Setting the mean nearest-neighbour distance of MnCoNi6 (P4/mmm) by varying the strain along [001] under uniaxial stress

The task is to find the strain along [001] under uniaxial stress at which MnCoNi6 (P4/mmm) has a mean nearest-neighbour distance of 2.4813 Å, to within 0.0004 Å. Each run uses SevenNet-l3i5 in SevenNet. Runs can only be done at -1.5, -1, -0.5 and 0 %. Nothing in between is available.

A first run at 0 % gives a value of 2.4865 Å. The value so far is too high. Since stretching a crystal usually moves its atoms apart, the next run moves to -0.5 %, which gives 2.4849 Å. From a linear estimate through the last two points, the target lies near -1.63 %. The closest available setting, -1.5 %, yields 2.4781 Å. A straight line through the two latest runs crosses the target at about -1.03 %. The run at -1 %, nearest to this, gives 2.4815 Å. The target of 2.4813 Å is met within the tolerance, and the search finishes after four runs.